The task is to find, among 8 crystals of space group P4/nbm, a crystal whose effective electron mass is 0.61 mₑ within 0.09 mₑ. I run PBEsol in the unnamed code for one candidate after another. For each candidate, the band gap is known from earlier work, and I collect the values in the following table.

| candidate | band gap (eV) |
|---|---|
| ZrGeO4 | 3.578 |
| YNbO4 | 3.629 |
| YTaO4 | 4.201 |
| SrAlGaS4 | 2.453 |
| LaAl2BiO6 | 2.921 |
| BiVO4 | 1.332 |
| LaScAl2O6 | 2.796 |
| LaLuAl2O6 | 3.432 |

To pick candidates, I rely on what earlier results show for crystals of space group P4/nbm: those with a larger band gap mostly have a larger effective electron mass.

I start with ZrGeO4. The calculation gives 1.03 mₑ. Too high. The next candidate should have a smaller band gap, so I pick LaLuAl2O6 (3.432 eV), which gives 0.64 mₑ. So this crystal is the one I wanted, and I stop here.